This search covers 11 crystals that contain aluminium. The goal is a Debye temperature of 535.9 K within 10.0 K, and we calculate candidates one at a time using r2SCAN in the unnamed code.

For each candidate, the volume per atom from earlier calculations is as follows.

\begin{tabular}{lrr}
\hline
candidate & structure & volume per atom (Å³) \\
\hline
TiAlRhRu & P4mm & 13.911 \\
Al2NiRh & P4/mmm & 12.517 \\
AlIr & CsCl type & 13.402 \\
ScAlGa2O6 & R3 & 9.803 \\
Al2Ga3InN6 & P31m & 11.627 \\
Al5Co & P2/m & 14.251 \\
Al3CuPt & P3m1 & 15.403 \\
Zr5HfAl2N2 & Amm2 & 17.357 \\
Al5InP6 & P31m & 21.317 \\
Al3Ag & I4/mmm & 16.528 \\
AlGa2In3As6 & P3m1 & 25.610 \\
\hline
\end{tabular}

In earlier results for crystals that contain aluminium, the ones whose volume per atom is larger mostly have a Debye temperature that is lower, so the volume per atom is a useful guide here.

1. The first candidate is AlGa2In3As6, and its Debye temperature comes out as 290.5 K.
2. Too low a value calls for a smaller volume per atom. The candidate Al3Ag, with 16.528 Å³, is calculated next and gives 330.0 K.
3. Below the target. ScAlGa2O6 has a smaller volume per atom, 9.803 Å³, and gives 687.1 K.
4. The linear estimate from the last two results is a volume per atom of about 12.650 Å³. We take Al2NiRh, at 12.517 Å³ the nearest one left, and get 509.1 K.
5. Following a straight line through the two latest results, we aim for a volume per atom of about 12.108 Å³. That points to Al2Ga3InN6 (11.627 Å³), which gives 646.8 K.

The search stops here without a match. Going by the results so far and the rule that guided the search, the crystal we are after should have a volume per atom between 11.627 Å³ and 12.517 Å³, but none of the candidates not yet tried falls in that range. The closest result came from Al2NiRh, at 509.1 K. This took five runs in total.